# The pressure that gives CdSnO2 (P4mm) a chosen band gap

At which pressure does the band gap of CdSnO2 (P4mm) reach 0.315 eV? A deviation of 0.009 eV is allowed. The runs use PBE+D3(BJ) in GPAW 26.7.0. The settings at which a calculation may be performed are restricted to 0, 0.5, 1 and 2 GPa.

The first result is 0.491 eV. It comes from the run at 0 GPa.

An end setting was tried first, and the value was too high. The remaining settings all lie on one side of it. Next comes 1 GPa, which gives 0.389 eV.

A straight line through the last two runs reaches the target at about 1.73 GPa. The nearest available setting is 2 GPa. It gives 0.316 eV.

This result is within the tolerance. In total the search used three runs.

The next table gathers the runs. Each row is one run, in the order it was made.

| pressure (GPa) | band gap (eV) |
|---|---|
| 0 | 0.491 |
| 1 | 0.389 |
| 2 | 0.316 |